Finding a suitable surface energy among films with (11-20) faces

Which of 10 films with (11-20) faces has a surface energy of 1.4 J/m², within 0.1 J/m²? To answer this, we calculate the surface energy with PBE+D3(BJ) in CP2K, one candidate at a time. The following table shows the mean nearest-neighbour distance of the candidates, as found in earlier calculations.

| candidate | crystal structure | film | mean nearest-neighbour distance (Å) |
|---|---|---|---|
| Si2GeC(11-20) | R3m | 7.0 Å | 2.00 |
| AlGaInSb3(11-20) | P3m1 | 6.6 Å | 2.70 |
| GeSnPbC(11-20) | R3m | 4.1 Å | 2.29 |
| CaCd2P2(11-20) | P-3m1 | 6.5 Å | 2.67 |
| CdSiAs2(11-20) | R3m | 4.1 Å | 2.38 |
| InN(11-20) | wurtzite | 3.6 Å | 2.09 |
| CaCdAsBr(11-20) | P-6m2 | 4.8 Å | 2.74 |
| Al2AsP(11-20) | R3m | 7.9 Å | 2.37 |
| GaAlSb2(11-20) | R3m | 8.8 Å | 2.66 |
| Al3CuAg(11-20) | P3m1 | 4.2 Å | 2.55 |

Among films with (11-20) faces, earlier results show a general pattern: where the mean nearest-neighbour distance is larger, the surface energy is mostly lower. This helps guide the search. For the first candidate, Al2AsP(11-20), the surface energy is 1.0 J/m². That is too low, so the next candidate should have a smaller mean nearest-neighbour distance: InN(11-20), at 2.09 Å. It gives 1.3 J/m². Since the result lies within the tolerance of the target, this is the crystal we were searching for.